## Search for the biaxial strain in the (001) plane that gives Nb2Pb2O7 (Fd-3m) a target volume per atom

At which biaxial strain in the (001) plane does the volume per atom of Nb2Pb2O7 (Fd-3m) come to 13.57 Å³, within 0.02 Å³? Calculations with PET-OMAD-S, run in UPET 0.3.1, are used to answer this. Runs are restricted to the settings -2.4, -1.6, -0.8 and 0 %.

The first run is made at 0 %. Result: 13.91 Å³.

So far the result is too high. It is known that stretching a crystal usually gives it more volume. The next setting was therefore -0.8 %, which gave 13.80 Å³.

The last two runs, joined by a straight line, point to about -2.47 %. At -2.4 %, the nearest available, 13.56 Å³ is obtained.

With this, the target of 13.57 Å³ is matched within the tolerance. The search ends here.